## Searching crystals that contain magnesium for a chosen maximum zone-centre phonon frequency without LO shift

Among 10 crystals that contain magnesium, we search for one whose maximum zone-centre phonon frequency without LO shift equals 259.3 cm⁻¹ to within 20.0 cm⁻¹. Each candidate is calculated in turn with MACE-MPA-0 in MACE.

Earlier calculations give the bulk modulus of each candidate, as listed in the following table.

| candidate | structure | bulk modulus (GPa) |
|---|---|---|
| MgZn4S5 | I-4 | 67.6 |
| Mg2AgAu | Heusler | 66.1 |
| LiMgAuSn | F-43m | 61.3 |
| MgZn6O7 | C2/m | 176.3 |
| MgCr4Te8 | R-3m | 32.2 |
| MgZnCd2S4 | P3m1 | 54.6 |
| Mg2ZnHgO4 | Amm2 | 92.2 |
| BaMg2Hg3O6 | C2/m | 68.1 |
| MgCd2HgSe4 | Pmm2 | 39.7 |
| MgGeSeC | R3m | 56.7 |

For crystals that contain magnesium, earlier results indicate that the maximum zone-centre phonon frequency without LO shift is mostly higher where the bulk modulus is higher. This relation helps in choosing which candidate to try.

1. We begin with BaMg2Hg3O6, for which the calculation gives 653.3 cm⁻¹.
2. As the value is too high, the next candidate should have a lower bulk modulus. For MgCr4Te8, with 32.2 GPa, the calculation gives 216.0 cm⁻¹.
3. A linear estimate from the last two results suggests a bulk modulus near 35.8 GPa. The closest remaining candidate is MgCd2HgSe4, with 39.7 GPa, which yields 253.7 cm⁻¹.

Since this result falls within the tolerance, this is the crystal that was sought, found after three runs.